Sought is a crystal among 9 point defects in crystals that contain arsenic whose change in volume per atom is 3.964 % (within 0.200 %). Candidates are calculated one after the other with TPSS, using VASP. The distance to the site's neighbours of each candidate, known from earlier calculations, is listed in the table below.

| candidate | crystal structure | defect | mean distance to neighbours (Å) |
|---|---|---|---|
| LaAs | rock salt | 25% Sn | 3.14 |
| Ga2In2As3P | R3m | Sn-doped, cell of 32 atoms | 2.70 |
| ZnSnAs2 | I-42d | 25% S | 2.53 |
| In2Pt10AsP | Pmmm | 5% Ga | 2.86 |
| MgSnAs2 | I-42d | Sb-doped, cell of 32 atoms | 2.77 |
| GaInAsP | P3m1 | 25% Hg | 2.59 |
| Ga2SbAs | R3m | 25% Si | 2.53 |
| Al3SbAsP | P3m1 | Te-doped, +2.4% biaxial strain in the (0001) plane, cell of 24 atoms | 2.73 |
| Al2GaInSb2As2 | Pm | Pb-doped, +1.2% biaxial strain in the (001) plane, cell of 32 atoms | 2.90 |

For point defects in crystals that contain arsenic, earlier results indicate that the change in volume per atom is mostly larger when the distance to the site's neighbours is larger. This trend was applied when selecting candidates.

For In2Pt10AsP with 5% Ga, the first candidate, a change in volume per atom of 0.503 % is calculated.

With the result below the target, LaAs with 25% Sn is calculated next, as its distance to the site's neighbours of 3.14 Å is larger. This yields 4.560 %.

Since the value is too high, a smaller distance to the site's neighbours is looked for. Pb-doped Al2GaInSb2As2 (2.90 Å) is chosen and gives 0.665 %.

Search outcome: no match. According to the guiding rule and the values computed so far, the wanted crystal should have a distance to the site's neighbours in the range 2.90 Å to 3.14 Å. No candidate left untested falls within this range. The closest value, 4.560 %, was given by LaAs with 25% Sn.